At what strain along [010] under uniaxial stress does the maximum atomic spin moment of Fe5Co2Ni3 (P2/m) reach 2.56 μB, within 0.01 μB? Calculations with PBEsol in VASP were used to find out. Bear in mind that we can only look at -2, -1, 0, +1 and +2 %, since those are the settings for which runs can be done here.

At -1 %, the starting point, the result is 2.48 μB. This falls short of the target, but a single run cannot tell which way to go. A second run at -2 % gives 2.45 μB. From the last two runs, a linear estimate places the target at about +1.7 %. At +2 %, the closest available setting, the result is 2.56 μB. That meets the target within the tolerance, which ends the search after three runs.